The task is to find the number of layers that puts the minimum direct gap of GaS (P6_3/mmc) at 3.6 eV, with a tolerance of 0.1 eV. We calculate with GLLB-SC, using GPAW 26.7.0. The geometries come from an earlier relaxation with PBE+D3(BJ), not from the method used for the values. The available settings are 1, 2, 3 and 4 layers. There are no runs at any other setting.

We start at 4 layers. That gives 3.1 eV.

We started at one end of the settings and landed too low. So the search continues on the only side left, with 2 layers, giving 3.6 eV. That is close enough to 3.6 eV, within the tolerance, so the search ends after two runs.